This search seeks the pressure at which the minimum direct gap of AlSb (zinc blende) equals 1.35 eV within 0.06 eV, computed with PBEsol in the unnamed code. The accessible settings are restricted to -1, 0, 0.3, 0.7, 1.5, 5, 7.5 and 10 GPa.

A first calculation at 7.5 GPa yields 2.35 eV. The result lies above the target. To find the direction, we calculate at 5 GPa and obtain 2.09 eV. A straight line through the last two runs reaches the target at about -2.12 GPa. The nearest available setting, -1 GPa, gives 1.32 eV. This satisfies the tolerance, and the search is complete after three runs.

Runs are summarized below in the sequence in which they were carried out.

```
pressure (GPa)	minimum direct gap (eV)
7.5	2.35
5	2.09
-1	1.32
```